Using PET-OMAD-S in UPET 0.3.1, we search for the pressure that brings the minimum optical phonon frequency of InTlSe2 (I4/mcm) to 42 cm⁻¹, accepting any result within 1 cm⁻¹. The calculations can be done at 1.5, 3, 4.5 and 6 GPa and at no other settings.

A first run at 3 GPa yields 33 cm⁻¹. Too low, and with one run we do not know in which direction to change the setting. The second run, at 4.5 GPa, gives 38 cm⁻¹. The last two runs define a straight line that crosses the target at about 5.7 GPa. At 6 GPa, the closest setting we can use, the result is 42 cm⁻¹. That result falls inside the tolerance, and the search ends after three runs.